## Matching a wanted Young's modulus within crystals that contain niobium

Candidates: 14 crystals that contain niobium. Target Young's modulus: 203 GPa, within 10 GPa. Method: PET-OMAD-S in UPET, one candidate at a time.

The volume per atom of every candidate is known from earlier calculations. It is listed below.

| candidate | structure | volume per atom (Å³) |
|---|---|---|
| Nb3V3GaGe | R3 | 14.9 |
| MgHf2Nb | Pmm2 | 20.2 |
| Ti3TaNb2C6 | P2/m | 10.5 |
| Nb3AlPtMo3 | R3 | 16.0 |
| NbAl3 | I4/mmm | 15.7 |
| NbSi4C5 | P3m1 | 11.1 |
| TaNbCu6S8 | P-42m | 20.0 |
| TiNb7N8 | Cmmm | 10.4 |
| Ta2Nb4C3 | P-3m1 | 13.8 |
| NbReP2 | Pmm2 | 14.5 |
| NbMo4 | R-3m | 16.2 |
| Nb2Ag | Fmmm | 17.2 |
| HfTiNb2C2N2 | P3m1 | 10.7 |
| Nb3Ir | Pm-3n | 16.7 |

Among crystals that contain niobium, a larger volume per atom mostly goes with a lower Young's modulus. Earlier results show this. The choice of candidate follows it.

Candidate one is TaNbCu6S8. Result: 63 GPa. The result falls short of the target. So the search moves to a smaller volume per atom, picking NbAl3 (15.7 Å³). The result is 205 GPa. This crystal meets the target of 203 GPa. The search stops.